Screening crystals of space group Cm by band gap

We look for a crystal among 10 crystals of space group Cm whose band gap is 1.08 eV, within 0.05 eV. The band gap is calculated with LDA, using GPAW 26.7.0, for one candidate after the other. The crystal structures were relaxed beforehand with r2SCAN, a different method from the one used for these calculations.

Before the search begins, the mean atomic mass is known for every candidate. The table lists these values.

| candidate | mean atomic mass (u) |
|---|---|
| WSiGe | 94.85 |
| Sr2LiPt | 94.32 |
| Ga8AsP7 | 53.10 |
| B6AsP5 | 24.55 |
| Si3Ge2Sn3C4 | 52.81 |
| Si2GeC5 | 23.61 |
| SiSn7 | 107.38 |
| Al4GaB3As8 | 50.59 |
| ZnGe2SnN4 | 48.17 |
| Li3AlGa2Se3S3 | 43.36 |

The choice of candidate is guided by earlier results for crystals of space group Cm, in which a higher mean atomic mass mostly came with a smaller band gap.

A first calculation for Al4GaB3As8 gives 0.51 eV. Too low. The next choice is Si2GeC5, with a lower mean atomic mass of 23.61 u, and it yields 1.18 eV. From a linear estimate, a mean atomic mass of about 27.64 u should hit the target. Of the remaining crystals, B6AsP5 is closest at 24.55 u, and its result is 1.10 eV. This crystal is the one we were looking for, so the search ends after three runs.